The question is at which strain along [001] under uniaxial stress the product of resistivity and mean free path of MgCu2 (cubic Laves) reaches 7.888 ×10⁻¹⁶ Ω m², within 0.002 ×10⁻¹⁶ Ω m². Calculations with r2SCAN in the unnamed plane-wave code answer it. Calculations are available only at 0, +1.5, +3 and +4.5 %.

The first setting tried is 0 %. The calculation gives 7.883 ×10⁻¹⁶ Ω m². The first run was made at a setting at one end of the range, and its value was too low, so only settings on one side remain. The next run therefore uses +3 %, which gives 7.903 ×10⁻¹⁶ Ω m².

The target lies between the results at 0 % and +3 %. The next run is therefore at +1.5 %, which lies between them. It gives 7.888 ×10⁻¹⁶ Ω m². The target of 7.888 ×10⁻¹⁶ Ω m² is met at +1.5 %, with 7.888 ×10⁻¹⁶ Ω m².